Using GPAW at the PBEsol+D3 level, I search 11 crystals with the rock-salt structure for a density of states near the Fermi level of 0.47 states/eV per atom, with a tolerance of 0.01 states/eV per atom, calculating one candidate at a time.

I start from the volume per atom values of the candidates, known from earlier calculations and collected in the following table.

| candidate | volume per atom (Å³) |
|---|---|
| AlAs | 17.82 |
| AlP | 15.76 |
| GaP | 16.44 |
| InP | 19.85 |
| GaS | 17.09 |
| InSe | 23.90 |
| SiC | 8.20 |
| BP | 9.75 |
| GaAs | 18.44 |
| InTe | 28.47 |
| InAs | 22.01 |

Among crystals with the rock-salt structure, a larger volume per atom has mostly gone with a higher density of states near the Fermi level in earlier results, and I rely on this to choose among the candidates. For the first candidate, AlP, the calculation gives 0.32 states/eV per atom. Since the value is too low, the next candidate should have a larger volume per atom. I take InSe (23.90 Å³), which yields 0.46 states/eV per atom. The value agrees with 0.47 states/eV per atom within the tolerance, so this crystal is the answer to the search.